**Matching a given Young's modulus among crystals of three elements**

The Young's modulus of 14 crystals of three elements is calculated one candidate at a time, with PBEsol in VASP, until one comes within 10.00 GPa of 122.52 GPa.

For each candidate, the volume per atom has been determined in earlier calculations:

| candidate | structure | volume per atom (Å³) |
|---|---|---|
| RuWO4 | Cmmm | 10.742 |
| InCu4Ag | F-43m | 13.874 |
| GaIn2P3 | P3m1 | 23.608 |
| KNa3Cl4 | Pm-3m | 24.524 |
| Al3GaSb4 | Amm2 | 29.162 |
| CoNi2Pt3 | P4/mmm | 12.863 |
| AlIn2Sb3 | Imm2 | 32.706 |
| Hg2TeS | P-4m2 | 29.886 |
| Y4BiAs3 | Pm-3m | 25.460 |
| ScGaN2 | P4/mmm | 10.470 |
| Cd2TeSe | P3m1 | 31.174 |
| Mg2CdAu | Heusler | 18.509 |
| LiMgP | Pnma | 17.868 |
| Mg2SnO4 | spinel | 11.280 |

Previous results for crystals of three elements show volume per atom and Young's modulus varying in opposite directions in most cases, those with a larger volume per atom having a lower Young's modulus. This was used to direct the search.

The search begins with Mg2CdAu, which gives 65.29 GPa.

The result lies below the target, so InCu4Ag, whose volume per atom is smaller at 13.874 Å³, is calculated next. It yields 115.81 GPa.

Its value lies within the tolerance, and it is thus the crystal sought.